To find which of 13 crystals of space group R3m reaches an effective hole mass of 0.55 mₑ (within 0.06 mₑ), I calculated candidates one after the other using PBEsol in GPAW.

The table below collects the band gap of the candidates from earlier calculations.

```
candidate   band gap (eV)
VInC2                0.61
VAlC2                0.84
SiSnC2               0.88
HfZnP2               0.46
VTlC2                0.34
VGaC2                0.56
AlBP2                0.34
K2TeBr3Cl3           2.05
FePO3                0.89
Sc2CS                0.70
CaScTlN2             1.84
Cd5Te4Se             0.37
Cs2TeI3Cl3           1.86
```

Among crystals of space group R3m, a larger band gap has mostly gone with a larger effective hole mass in earlier results. That steered which candidate I picked next. K2TeBr3Cl3 came first and gave 1.53 mₑ. The value was above the target. Going to a smaller band gap meant FePO3, at 0.89 eV, which gave 2.60 mₑ. That moved away from the target. So for FePO3 the band gap alone doesn't decide it. With the result too high, VTlC2 came next because of its smaller band gap (0.34 eV). It gave 0.59 mₑ. That matches the target of 0.55 mₑ, so the search among the crystals ended here after three runs.